Calculations with PBE in CP2K are used to identify the biaxial strain in the (0001) plane that brings the band gap of BaZrSi3O9 (P-6c2) to 4.870 eV, within 0.010 eV. Only the settings -4.5, -3, -1.5 and 0 % are accessible to calculation.

The first run, at 0 %, gives 4.763 eV.

Because the initial run employed an extreme setting and its result fell short of the target, the search can continue in one direction only. The setting -1.5 % is taken next and yields 4.869 eV.

This agrees with the target within the tolerance, so no further calculation is required.